This search concerned the share of V replaced by Ti needed for VMnB (Fmmm) to reach a volume per atom of 9.895 Å³, within 0.030 Å³. The volume per atom was calculated with PBEsol, using the unnamed code. Runs could be performed only at 0, 25, 50, 75 and 100 %.

The first value obtained, at 25 %, was 9.529 Å³. The value was too low. Since one run alone did not show which way to go, a second run followed at 75 %, giving 9.879 Å³. That value was close enough to 9.895 Å³, and no further runs were made. In total the search took two runs.